Searching crystals that contain bromine for a target formation energy

This section searches 13 crystals that contain bromine for a formation energy of -1.927 eV/atom, with a tolerance of 0.020 eV/atom. Each candidate is calculated in turn with revPBE+D3(BJ) using CP2K 2026.2. The candidates and their known mean atomic mass are listed in the table below.

| candidate | mean atomic mass (u) |
|---|---|
| TlPbBr3 (cubic perovskite) | 130.3 |
| RbPbBr3 (cubic perovskite) | 106.5 |
| Na3BrCl2 (P-6m2) | 36.6 |
| CsPbI2Br (P4/mmm) | 134.8 |
| CsPbI2Br (Pmmm) | 134.8 |
| Cs2LiBiBr6 (P4/mmm) | 96.1 |
| Rb2InAgBr6 (Fm-3m) | 87.3 |
| CsLiBrCl (P4/nmm) | 63.8 |
| Rb2GeSnIBr5 (Pmmm) | 88.9 |
| Rb2InAgBrCl5 (I4mm) | 65.1 |
| Cs2LiSbBr6 (P4/mmm) | 87.4 |
| Rb2InAgBr3Cl3 (Fmm2) | 74.0 |
| Rb2SnPbIBr5 (Pmmm) | 102.3 |

For crystals that contain bromine, earlier results indicate that the mean atomic mass and the formation energy mostly rise together: a higher mean atomic mass tends to accompany a higher formation energy. The choice of candidates follows this.

1. The first candidate is CsPbI2Br (Pmmm), with a formation energy of -1.396 eV/atom.
2. This result is too high, so the next candidate has a lower mean atomic mass: Rb2InAgBrCl5, with 65.1 u. It gives -1.502 eV/atom.
3. Because the result is too high, Na3BrCl2 is calculated next. Its mean atomic mass of 36.6 u is lower, and it yields -1.927 eV/atom.

This crystal fulfils the condition, which concludes the search.